Let us ask at what biaxial strain in the (010) plane the volume per atom of CaH2 (Pnma) equals 11.458 Å³, allowing a tolerance of 0.020 Å³. The answer comes from calculations with PET-OMat-S, made in UPET. For this question the available settings are -2.4, -1.6, -0.8 and 0 %, and the answer must be drawn from among them.

The first run, at 0 %, gives 11.875 Å³. The value so far is too high. Since stretching a crystal usually gives it more volume, the next setting lies on the side that corrects this, and it is -0.8 %. It gives 11.726 Å³. A straight line through the last two runs reaches the target at about -2.24 %. The nearest setting available is -2.4 %, which gives 11.459 Å³. This is close enough to the target, and no further run is needed.